At what strain along [110] under uniaxial stress does YSc2InN4 (I-4m2) arrive at a band gap of 0.770 eV, give or take 0.007 eV? The search below answers this with PBE calculations in Quantum ESPRESSO. These calculations started from structures already relaxed with PBEsol. Because runs can only be performed at -3, -2, -1 and 0 %, the question comes down to choosing among these settings.

The first run, at -2 %, gives 0.678 eV. The result lies below the target. To find out which way to go, a second run is made at -1 %, and it gives 0.728 eV.

A straight line through the last two runs reaches the target at about -0.2 %. The nearest available setting is 0 %, which gives 0.769 eV. This is within the tolerance of the target value, so no further runs are needed.